PBE calculations in Quantum ESPRESSO locate the share of Ti replaced by Hf that gives La2Ti2O7 (Fd-3m) a volume per atom of 13.4 Å³, within 0.1 Å³. The setup permits calculations at 0, 25, 50, 75 and 100 % and at no other settings.

A first calculation at 75 % returns 14.1 Å³. With the value too high and only one run done, we test 50 % to find the direction. It returns 13.8 Å³. The straight line through the two latest runs hits the target at about 17 %. We take 25 %, the nearest setting, and obtain 13.4 Å³. This is close enough to 13.4 Å³ to meet the tolerance, so no further runs follow.